**Search over biaxial strain in the (001) plane for a target volume per atom of Cu2GePbS4 (I-4)**

Using VASP with PBEsol, I looked for the biaxial strain in the (001) plane at which the volume per atom of Cu2GePbS4 (I-4) came to 21.472 Å³, allowing a deviation of 0.030 Å³. The calculations could only be run at -2.4, -1.2, 0, +1.2 and +2.4 %.

Starting at +1.2 %, I got 21.354 Å³.
With the result too low, I used the fact that stretching a crystal usually gives it more volume to pick the side of the next step. +2.4 % gave 21.465 Å³.
Since that was close enough to 21.472 Å³, no further runs were needed.